Adjusting share of Eu replaced by Ba to reach a specified volume per atom in EuO (rock salt)

Which share of Eu replaced by Ba gives EuO (rock salt) a volume per atom of 18.25 Å³, to within 0.30 Å³? This is determined by calculations with MACE-MPA-0 in MACE 0.3.16. The available settings are 0, 25, 50, 75 and 100 %, and runs at any other setting are not possible.

At 100 %, the result is 21.84 Å³.

Because the first run sat at the edge of the range and its value was too high, the search can only move in one direction. 50 % is next and yields 19.54 Å³.

A linear estimate from the last two runs puts the target near 22 %. The next run is at 25 %, the closest setting available, and gives 18.08 Å³.

That meets the target of 18.25 Å³. Search complete.